# Identification of a crystal with a given Fermi velocity among crystals of space group P-6m2

The question considered here is which of 11 crystals of space group P-6m2 has a Fermi velocity of 5.4 ×10⁵ m/s, within 0.2 ×10⁵ m/s. The Fermi velocity is calculated for one candidate at a time with SCAN in VASP. Structural relaxation preceded these calculations and was carried out with PBE. The mean atomic mass is already known for each candidate and is listed below:

```
candidate	mean atomic mass (u)
FeNi3	58
ZrMoN2	54
SrPbP	109
GaIr2Sb	144
HfNbC2	74
TiWC2	64
ZrNbN2	53
TiTaC2	63
Ni3Pd	71
AlCo2Ag	63
HfTaC2	96
```

Within crystals of space group P-6m2, earlier calculations show that a higher Fermi velocity mostly accompanies a higher mean atomic mass. Candidates are chosen with this in mind. For GaIr2Sb, the first candidate, the calculation yields 7.8 ×10⁵ m/s. A lower mean atomic mass is called for, as the last value was too high. For SrPbP, with a mean atomic mass of 109 u, the calculation gives 7.4 ×10⁵ m/s. Being too high, this result points to a crystal with a lower mean atomic mass. The choice falls on HfNbC2 (74 u), which yields 3.2 ×10⁵ m/s. On a linear estimate from the two most recent results, the target corresponds to a mean atomic mass near 92 u. The closest remaining candidate is HfTaC2, at 96 u. Its result is 6.5 ×10⁵ m/s. The search is concluded with a negative result. According to the results so far and the rule applied, the mean atomic mass of the sought crystal ought to lie in the interval from 74 u to 96 u. Every untried candidate lies outside it. The closest value recorded is 6.5 ×10⁵ m/s, for HfTaC2.